# Searching crystals that contain aluminium for a chosen transverse speed of sound

The question is which of 12 crystals that contain aluminium reaches a transverse speed of sound of 2.763 km/s, to within 0.100 km/s. Each candidate is calculated separately with PET-OMAD-S+D3(BJ), using UPET.

Before choosing, we collect what is already known. Earlier calculations provide the volume per atom for each candidate:

```
candidate,structure,volume per atom (Å³)
YAl2InN4,R3m,10.594
AlGa2As3,I-4m2,22.102
AlGa4Sb5,R3m,27.638
Sc3Al3In2N8,Cm,10.438
Al3AsPN,P3m1,17.098
Sc2Al3GaN6,P3m1,9.226
Al3SbAsP,Imm2,23.231
Sc2AlGaN4,Cm,9.850
AlIn3N4,Pmm2,13.826
ScAl3B4N8,Pm,8.555
Zn6AlGa2BN8,P1,12.929
AlB5P3N3,Cm,11.673
```

To decide which candidate to try, we use what is known about crystals that contain aluminium. Earlier results show that those with a larger volume per atom mostly have a lower transverse speed of sound.

The first calculation is for YAl2InN4 and gives 4.591 km/s.

To lower the result, we choose a larger volume per atom. The candidate AlGa2As3 (22.102 Å³) gives 2.749 km/s.

This crystal meets the target of 2.763 km/s within the tolerance. The search ends here, after two runs.